Finding the share of F replaced by H at which NaF (rock salt) reaches a target volume per atom

The share of F replaced by H is sought at which the volume per atom of NaF (rock salt) reaches 12.34 Å³, within 0.07 Å³. This is answered by calculations with PBEsol in VASP 6.6.1. Only the settings 0, 25, 50, 75 and 100 % are available for runs.

A first run at 75 % gives 13.29 Å³. The value is too high. Which way to go cannot be told from one run. A second run at 50 % gives 12.93 Å³.

A straight line through the last two runs reaches the target at about 9 %. The nearest available setting is 0 %. It gives 12.39 Å³. This is within the tolerance, and the search ends.

The following table shows all runs described so far. Earlier runs are placed first.

```json
[
  {"share replaced (%)": 75, "volume per atom (Å³)": 13.29},
  {"share replaced (%)": 50, "volume per atom (Å³)": 12.93},
  {"share replaced (%)": 0, "volume per atom (Å³)": 12.39}
]
```